### Which of the sheets that contain zirconium has the band gap we want

Here is how I searched the 9 sheets that contain zirconium for one with a band gap of 0.8 eV, to within 0.1 eV. Each band gap was calculated separately with r2SCAN+D3(BJ)-ATM in the unnamed code.

The following table gives the mean nearest-neighbour distance of all the candidates, as found in earlier calculations.

| candidate | form | mean nearest-neighbour distance (Å) |
|---|---|---|
| ZrTiS6 | single layer | 2.291 |
| ZrHf2Se6 | 3 layers | 2.672 |
| Zr4BrN4Cl3 | single layer | 2.311 |
| ZrTiTe4 | single layer | 2.810 |
| ZrS3 | single layer | 2.337 |
| Zr4IN4Cl3 | single layer | 2.328 |
| ZrHfS4 | single layer | 2.547 |
| ZrHfSn2S8 | 2 layers | 2.541 |
| Zr8IBrN8Cl6 | single layer | 2.319 |

The choice was guided by earlier results for sheets that contain zirconium, where those with a larger mean nearest-neighbour distance mostly have a smaller band gap. For Zr4BrN4Cl3, the first one I calculated, the result was 2.3 eV. This was too high, which called for a larger mean nearest-neighbour distance. I chose ZrHf2Se6 at 2.672 Å, and the result was 0.8 eV. That matches 0.8 eV, so this crystal is the one the search was after.